### Target lattice parameter a of BeO (wurtzite): scan over share of Be replaced by Mg

Calculations with PBE in Quantum ESPRESSO were run for BeO (wurtzite) to find the share of Be replaced by Mg giving a lattice parameter a of 3.305 Å, within 0.030 Å. Only the settings 0, 25, 50, 75 and 100 % were accessible to the calculations.

The search began with a run at 0 % and a result of 2.714 Å. The first result, obtained at the end of the available range, was too low. Only one direction was left to search, and 25 % was tried next. It gave 2.868 Å.

The last two runs, joined by a straight line, pointed to about 96 %. The next run was therefore made at 100 %, the nearest available setting, and gave 3.316 Å. The value fell within the tolerance around the target of 3.305 Å, which ended the search.